Picking a crystal with a given electron affinity from single layers

We are looking for a crystal among 10 single layers with an electron affinity of 4.065 eV, give or take 0.080 eV. Each candidate is calculated in turn with rSCAN in VASP 6.6.1.

From previous calculations, we already know the band gap of every candidate. They are listed below.

```
candidate  band gap (eV)
AlSb                1.21
SnPbI2Br2           2.29
SnSe2               1.12
PtS2                2.03
CuBr                2.01
CuCl                1.96
Mg2BrCl3            4.35
InS                 2.31
CuI                 2.59
WMoS4               1.78
```

The choice is guided by a trend seen in earlier results for single layers: the ones with a larger band gap mostly have a smaller electron affinity.

Our first calculation is for SnSe2. The result is 5.299 eV. That is too high, so we pick a crystal with a larger band gap next: SnPbI2Br2, whose band gap is 2.29 eV. It gives 4.144 eV. So this crystal matches within the tolerance, and the search stops here.